I have 11 sheets that contain bromine to choose from and want one with an ionisation energy of 8.0 eV, within 0.1 eV. The ionisation energy is calculated with HSE06@PBE in GPAW, candidate by candidate. Before these calculations, I relaxed the crystal structures with r2SCAN+D3(BJ). Earlier calculations give the band gap of each candidate, listed in the table below.

```
candidate,form,band gap (eV)
ZrPbBr6,3 layers,3.9
IrBr3,2 layers,2.9
BiBr3,2 layers,3.7
NbSeSBr2,single layer,2.0
Cd3Br4Cl2,single layer,4.6
ZrBrN,single layer,3.1
CdGeBr6,single layer,2.6
MoTe4Br,single layer,1.6
AuBr,4 layers,2.5
BiBrO,2 layers,3.1
NbS2Br2,2 layers,2.5
```

Earlier results for sheets that contain bromine show that those with a larger band gap mostly have a higher ionisation energy. I use this to guide my choice. I begin the search with MoTe4Br and obtain an ionisation energy of 5.4 eV. Since the value is too low, I choose a crystal with a larger band gap, namely ZrPbBr6 at 3.9 eV. Its result is 7.5 eV. Fitting a straight line through the two latest results, I estimate a band gap of about 4.4 eV. No remaining crystal is closer than Cd3Br4Cl2, with 4.6 eV, which gives 8.2 eV. The search ends without a match. The rule that guided it, together with the results so far, places the wanted band gap between 3.9 eV and 4.6 eV, and I have no untried candidate in that interval. Of the crystals I computed, Cd3Br4Cl2 came closest at 8.2 eV.